The aim is to find the biaxial strain in the (001) plane at which Re3B (Cmcm) has a mean nearest-neighbour distance of 2.2130 Å to within 0.0010 Å. Each run is a PBEsol calculation in VASP 6.6.1. No settings other than -1.5, -1, -0.5 and 0 % can be run.

Starting from −0.5 % gives 2.2165 Å. Because stretching a crystal usually moves its atoms apart, a value that is too high points to −1.5 % as the next setting. That run gives 2.2021 Å. Since the target falls between the values at −1.5 % and −0.5 %, −1 % is tried next and gives 2.2092 Å. Between the neighbouring settings −1 % and −0.5 %, the result crosses 2.2130 Å, but neither setting lands within the tolerance. The nearest result is 2.2165 Å, at −0.5 %. Interpolating linearly between the two gives about −0.74 % for the target.